For BaCaW2O8 (I-4), which pressure gives a mean nearest-neighbour distance of 1.916 Å, within 0.002 Å? We answer this with calculations in VASP, using r2SCAN. A run may be requested at 0, 5, 10 and 15 GPa, but not at any other setting.

A first calculation at 0 GPa yields 1.930 Å.

The current value is too high. It is known that pressure usually brings the atoms closer together, so the appropriate next step is 5 GPa, for which the value is 1.916 Å. That is close enough to the target to count, and the search ends here.